This search concerned the biaxial strain in the (110) plane needed for HfAl3 (I4/mmm) to reach a volume per atom of 17.767 Å³, within 0.040 Å³. The volume per atom was calculated with PBE, using SIESTA 5.4.2. Runs could be performed only at 0, +1, +2 and +3 %.

The search began at 0 %, which gave 17.180 Å³.

The value so far was too low. Since stretching a crystal usually gives it more volume, the next run used +2 %, which gave 17.759 Å³. The search was therefore finished, having reached 17.767 Å³ within the tolerance.